Finding a crystal with a target effective hole mass among crystals of three elements

Among 10 crystals of three elements, I look for an effective hole mass of 0.923 mₑ within 0.040 mₑ. Each candidate is calculated in turn with PBEsol in FLEUR. The geometries come from an earlier relaxation with r2SCAN, not from the method used for the properties. Earlier calculations give the minimum direct gap for each candidate, as summarised below.

```
candidate         structure  minimum direct gap (eV)
LiInO2             I4_1/amd                     2.52
TiCoBi         half-Heusler                     1.60
ScAlO3                 C2/c                     4.00
InAlSb2                P3m1                     0.30
La2Se2S               P-3m1                     1.74
CsCaBr3    cubic perovskite                     4.55
MgTiO3                  R3c                     3.63
Rb2CaH4              I4/mmm                     3.12
PbBrCl               P4/nmm                     2.74
NaIrS2                P-3m1                     1.15
```

In earlier results for crystals of three elements, candidates with a larger minimum direct gap mostly showed a larger effective hole mass. I choose the next candidate accordingly.

I start with MgTiO3, whose effective hole mass comes out as 1.840 mₑ. With the result above the target, I move to NaIrS2, whose minimum direct gap of 1.15 eV is smaller. The calculation gives 0.886 mₑ. This crystal matches the target of 0.923 mₑ within the tolerance, so it is the one I was looking for. The search took two runs.